The question addressed here is what biaxial strain in the (0001) plane gives TaWMo2C4 (P3m1) a mean nearest-neighbour distance of 2.1964 Å, within 0.0010 Å. It is answered by a sequence of PBEsol calculations in Quantum ESPRESSO. Calculations are available only at the following settings: -1, 0, +1 and +2 %.

The first run, at 0 %, gives 2.1862 Å. So far the result is too low. It is known that stretching a crystal usually moves its atoms apart. The search therefore moves to +1 %, which yields 2.1961 Å. This value meets the target of 2.1964 Å within the tolerance, which concludes the search.